Selecting from crystals of space group P4/mmm by Young's modulus

Calculations with PET-OMAD-S in UPET, one candidate at a time, look for a Young's modulus of 76.20 GPa within 7.00 GPa among 11 crystals of space group P4/mmm. The volume per atom of the candidates, from earlier calculations:

| candidate | volume per atom (Å³) |
|---|---|
| Al2RhRu | 13.103 |
| YScSb2 | 26.659 |
| Mg2CdAsCl3 | 21.856 |
| Ca2TeSe | 28.349 |
| Rb2AgBiBr6 | 35.938 |
| Y2SeS | 21.665 |
| TiAl2Ag | 15.846 |
| TaNbRu2 | 15.557 |
| Cs2ScCuBr6 | 30.548 |
| AgSe3 | 21.816 |
| Sc5GaAs6 | 19.855 |

Earlier results for crystals of space group P4/mmm show that a larger volume per atom mostly goes with a lower Young's modulus. This guides the choice of candidates.

For Al2RhRu, the first candidate, Young's modulus is 274.11 GPa.

The value is above the target, so the next candidate has a larger volume per atom. This is Ca2TeSe (28.349 Å³), which gives 70.35 GPa.

Close enough to 76.20 GPa, so this is the crystal sought.